Searching crystals that contain aluminium for a wanted volume per atom

Here we ask which of 15 crystals that contain aluminium comes within 0.80 Å³ of a volume per atom of 30.99 Å³. Calculations with r2SCAN+rVV10 in VASP are run for one candidate after another. We already know the mean atomic mass of all candidates, as the following table shows.

```
candidate	structure	mean atomic mass (u)
Al2GaAsP2	P3m1	43.4
AlIn2Sb2As	P3m1	95.8
AlIn3P4	P3m1	61.9
Al2Ni	I4/mmm	37.6
Al2GaSbP2	P3m1	51.2
Al2GaB3N6	P3m1	20.0
AlGa2As2N	Imm2	55.0
VAlO3	cubic perovskite	25.2
TiAlCoMo	Pmmm	57.4
TiNbAl2	P4/mmm	48.7
AlGa2SbP2	P3m1	58.4
AlBN2	Pmma	16.5
AlBSb2	P-6m2	70.3
Al2GaInSb2P2	Cm	68.0
Al2SeS	R3m	41.2
```

Earlier results for crystals that contain aluminium show that those with a higher mean atomic mass mostly have a larger volume per atom as well. We use this to guide the choice among the candidates.

Our first calculation is for AlIn3P4, with a result of 24.13 Å³. We are too low, which points to a crystal with a higher mean atomic mass. With 70.3 u, AlBSb2 fits, and it gives 29.85 Å³. The result is below the target. We therefore move to a higher mean atomic mass and try AlIn2Sb2As (95.8 u), which gives 30.70 Å³. With that, this crystal meets the target of 30.99 Å³, and no further candidates need checking.